**The shear modulus across crystals of space group P4/mmm and the search for a target value**

Among 8 crystals of space group P4/mmm, we look for a shear modulus of 101.5 GPa, allowing a tolerance of 3.0 GPa. The shear modulus is computed with r2SCAN in VASP, one candidate at a time.

As a starting point, the table below gives the volume per atom of each candidate, taken from earlier calculations.

```
candidate  volume per atom (Å³)
NiPt                      12.98
AgInTe2                   27.26
AlNi                      11.72
HgPd                      17.69
Pb2SeS                    28.13
Ba2ZrPbO6                 15.36
Al4GaCo5                  11.28
Ba2TaAlO6                 12.87
```

The choice of the next candidate follows a tendency seen in earlier results for crystals of space group P4/mmm, where a larger volume per atom mostly goes with a lower shear modulus. The first candidate is HgPd, with a shear modulus of 32.8 GPa. This is too low, so a crystal with a smaller volume per atom comes next: Al4GaCo5, whose volume per atom is 11.28 Å³. It gives 130.1 GPa. The last two results define a straight line that reaches the target at a volume per atom of about 13.16 Å³. The nearest candidate still available is NiPt, with 12.98 Å³, and its result is 101.3 GPa. This crystal is therefore the one that was sought, and the search ends after three runs.